For CoNiPt2 (Cmmm), what biaxial strain in the (010) plane gives a Fermi velocity of 3.017 ×10⁵ m/s within 0.009 ×10⁵ m/s? Calculations with PBEsol, done in Quantum ESPRESSO, will tell us. Runs were not possible at arbitrary settings. We could use -1, 0, +1 and +2 % and no others.

We begin at 0 % and obtain 3.077 ×10⁵ m/s. This is too high, and a single run does not tell us which way to go. So we make a second run, at -1 %, which gives 3.137 ×10⁵ m/s. Drawing a straight line through the last two results, we expect the target near +1.0 %. We take the closest setting we can, +1 %, and get 3.013 ×10⁵ m/s. That is close enough to the target of 3.017 ×10⁵ m/s, and no further runs were needed. In total the search took three runs.